The task is to find the share of Ga replaced by Al at which Ga5InAs6 (P3m1) has a density of 4.389 g/cm³, within 0.060 g/cm³. Calculations with PET-MAD-S 1.6+D3(BJ) in UPET provide the answer. For this task, you pick your runs from 0, 20, 60, 80 and 100 % and from nothing else.

You start at 60 % and obtain 4.636 g/cm³. Too high, and with only one point you cannot tell the direction. The next run, at 80 %, gives 4.381 g/cm³. That meets the target within the tolerance. The search ends here, after two runs.